Finding the strain along [001] under uniaxial stress that gives ZnGeAs2 (I-42d) a set volume per atom

The task: find the strain along [001] under uniaxial stress that gives ZnGeAs2 (I-42d) a volume per atom of 23.62 Å³, within 0.01 Å³. We calculate with PBE in VASP 6.6.1. Only a fixed set of settings is available: 0, +0.5, +1 and +1.5 %.

The search starts at 0 %, with a result of 23.53 Å³.

Our current result is too low. Because stretching a crystal usually gives it more volume, we choose +1 % next. That run gives 23.62 Å³. We are within the tolerance now, and the search stops after two runs.